Target: a mean nearest-neighbour distance of 2.264 Å for Zr4HfN5 (I4/m), within 0.001 Å. Variable: biaxial strain in the (100) plane. Method: MACE-MPA-0 in MACE. Runs are possible only at the following settings: 0, +1.2, +2.4 and +3.6 %.

Starting point: 0 %, with a result of 2.270 Å. The first run used the outermost setting and gave a value that is too high. Only settings on one side remain, so the next run uses +1.2 %. It gives 2.268 Å. A straight line through the two latest results gives about +3.6 %. The nearest setting that can be used is +3.6 %. It gives 2.257 Å. The last two runs define a straight line that meets the target at about +2.1 %. At +2.4 %, the nearest setting available, the result is 2.265 Å. That lies within the tolerance, so no further run is needed. Total: four runs.